We searched 11 films with (10-10) faces that contain sulfur for one with an electron affinity of 3.824 eV, within 0.050 eV. Each candidate was calculated in turn with PBE in GPAW.

Earlier calculations provide the band gap for all candidates. The table lists them.

```
candidate	crystal structure	film	band gap (eV)
Cd2SeS(10-10)	–	8 Å, S at the surface	1.48
Mg2Zn3SnSe3S3(10-10)	P31m	6.0 Å	1.37
PbSnS2(10-10)	R-3m	3.6 Å	0.48
Zn3Cd3TeSe3S2(10-10)	P31m	18.9 Å	1.29
AlInS3(10-10)	R-3	5.5 Å	1.74
MgS(10-10)	P6_3mc	7.0 Å	2.79
ZnPbSeS(10-10)	P6_3mc	6.8 Å	2.03
CaMgS2(10-10)	R-3m	5.6 Å	2.09
Zn2SeS(10-10)	P6_3mc	3.4 Å	2.23
ZnS(10-10)	P6_3mc	11.1 Å	0.93
ScInS3(10-10)	P6_3/mmc	10.8 Å	0.97
```

For films with (10-10) faces that contain sulfur, earlier results show that the electron affinity is mostly smaller where the band gap is larger. The search made use of this.

The first calculation, for AlInS3(10-10), gives 4.640 eV. The result exceeds the target. MgS(10-10), with its larger band gap of 2.79 eV, gives 3.845 eV. Its value matches 3.824 eV within the tolerance, so this crystal is the one we looked for.